# Screening crystals of four elements for a wanted value of the effective electron mass

Out of 10 crystals of four elements we seek one whose effective electron mass is 0.26 mₑ to within 0.06 mₑ, computing the effective electron mass for one candidate at a time with PBE+D3(BJ) in the unnamed plane-wave code.

Before the search starts, the minimum direct gap of the candidates is already available from earlier calculations. The values are collected here.

| candidate | minimum direct gap (eV) |
|---|---|
| Sc3BiTe5Se (Cm) | 0.46 |
| ZrHf3Se3S5 (Cm) | 0.49 |
| LiYI2F2 (R3m) | 1.68 |
| Ga3In3TeSe5 (Cm) | 0.43 |
| Sb2PI2Cl (Pmc2_1) | 0.70 |
| GaInSeS (R3m) | 0.73 |
| GaIn3Se3S (P3m1) | 0.40 |
| WMoTe2Se2 (P-6m2) | 0.53 |
| BiSbTe2S (R3m) | 0.53 |
| CdMoTeO6 (P-42_1m) | 3.24 |

In earlier results for crystals of four elements, those with a larger minimum direct gap mostly also had a larger effective electron mass. This trend is used to decide which candidate to try next.

The first candidate is LiYI2F2, with an effective electron mass of 2.83 mₑ. The value is too high, so the search turns to a smaller minimum direct gap: Ga3In3TeSe5, at 0.43 eV, gives 0.08 mₑ. The value is too low, so the search turns to a larger minimum direct gap: WMoTe2Se2, at 0.53 eV, gives 0.69 mₑ. Since the value is too high, the next crystal should have a smaller minimum direct gap. The choice is Sc3BiTe5Se, at 0.46 eV, and it yields 0.31 mₑ. This value satisfies the tolerance, and the search among the crystals stops with this one.